The aim of this part of the work was to locate the pressure for which the band gap of Zr3HfO8 (Pmmm) equals 3.932 eV within a tolerance of 0.007 eV. The calculations were carried out with r2SCAN in VASP 6.6.1. Prior to these calculations, the crystal structures were relaxed with PBE. Since runs are possible only at 0, 3, 6 and 9 GPa, the answer is restricted to these values.

At 0 GPa, the initial run gives 3.876 eV. The opening run used an extreme setting and fell short of the target. This left settings on only one side to test, so 3 GPa was tried next and yielded 3.913 eV. The last step moved the value in the right direction but not far enough, so we continued to 9 GPa, which gives 3.982 eV. The straight line defined by the last two results crosses the target at approximately 4.7 GPa, so the next run was made at 6 GPa, the nearest available setting. It yields 3.949 eV. The search closed without success. Of the two adjacent settings 3 GPa and 6 GPa, whose results enclose the target of 3.932 eV, 6 GPa comes nearer with 3.949 eV, but still lies outside the tolerance, as does the other. Interpolating linearly between them gives about 4.6 GPa for the target.